A search was made for the pressure at which the change in volume per atom of In2NiAg (P3m1) equals -4.509 % to within 0.400 %, using PBEsol as implemented in VASP. Calculations are available only at 4, 8, 12 and 16 GPa, so the search is confined to these settings.

The value obtained at 16 GPa, the starting point, is -13.187 %. With the first run placed at one end of the range of settings and its result too low, the remaining candidates all lay on one side, and the following run, at 12 GPa, gave -10.828 %. A linear estimate based on the two most recent runs places the target near 1.3 GPa, so the next calculation is made at 4 GPa, the closest available setting. It yields -4.527 %. This lies within the tolerance, and the search ended there.

A summary of every run described above, listed in chronological order, is provided in the table below.

| pressure (GPa) | change in volume (%) |
|---|---|
| 16 | -13.187 |
| 12 | -10.828 |
| 4 | -4.527 |